**Finding the pressure at which Lu2GaPt8Sb (R3m) reaches the wanted density**

The task is to find the pressure giving Lu2GaPt8Sb (R3m) a density of 17.4 g/cm³, to within 0.1 g/cm³. Runs are done with SevenNet-0 in SevenNet 0.13.0. Only the settings 0, 5, 10 and 20 GPa are available for runs.

Starting at 0 GPa gives 15.8 g/cm³. It is known that pressure raises the density. With the value too low, the next setting is 10 GPa, and it gives 16.7 g/cm³.

A linear estimate from the last two runs puts the target near 17.8 GPa. We run at 20 GPa, the closest available setting, and get 17.4 g/cm³. That lies within tolerance of the target of 17.4 g/cm³. The search ends after three runs.

All runs described above, in the order made:

\begin{tabular}{lr}
\hline
pressure (GPa) & density (g/cm³) \\
\hline
0 & 15.8 \\
10 & 16.7 \\
20 & 17.4 \\
\hline
\end{tabular}